The aim is to find the share of Sc replaced by Ga at which the density of Sc3AlN4 (C2/m) reaches 4.8 g/cm³, within 0.1 g/cm³. This is determined by calculations with PBE in VASP 6.6.1. Runs can be carried out at 0, 33.3, 66.7 and 100 % only.

The search begins at 66.7 %, where the result is 5.6 g/cm³. The value exceeds the target, but one run alone does not indicate the direction of change. A second calculation at 0 % gives 4.2 g/cm³. A linear estimate based on the last two results places the target near 29 %. The run is made at the closest available setting, 33.3 %, and yields 4.8 g/cm³. The deviation from 4.8 g/cm³ is within the tolerance. The search is therefore complete after three runs.